A density of states near the Fermi level of 0.246 states/eV per atom, within 0.010 states/eV per atom, is wanted from one of 10 crystals with the Heusler structure that contain bismuth. Calculations with PBEsol in VASP 6.6.1 test the candidates one after another.

From earlier calculations, the candidates have these volumes per atom:

<table>
<tr><th>candidate</th><th>volume per atom (Å³)</th></tr>
<tr><td>LiHg2Bi</td><td>23.7</td></tr>
<tr><td>CuAu2Bi</td><td>18.9</td></tr>
<tr><td>AuPd2Bi</td><td>17.7</td></tr>
<tr><td>Li2AgBi</td><td>18.0</td></tr>
<tr><td>LiAg2Bi</td><td>19.7</td></tr>
<tr><td>ZnPd2Bi</td><td>17.2</td></tr>
<tr><td>AgPd2Bi</td><td>17.6</td></tr>
<tr><td>LiPd2Bi</td><td>16.8</td></tr>
<tr><td>Ni2AuBi</td><td>15.4</td></tr>
<tr><td>Li2CuBi</td><td>16.4</td></tr>
</table>

A guide for crystals with the Heusler structure that contain bismuth: when the volume per atom is larger, the density of states near the Fermi level is mostly lower. Earlier results show this.

We start with CuAu2Bi, which gives 0.496 states/eV per atom.

That is too high. So we take a crystal with a larger volume per atom: LiHg2Bi, at 23.7 Å³. It gives 0.250 states/eV per atom.

This crystal fits. No further candidate is needed.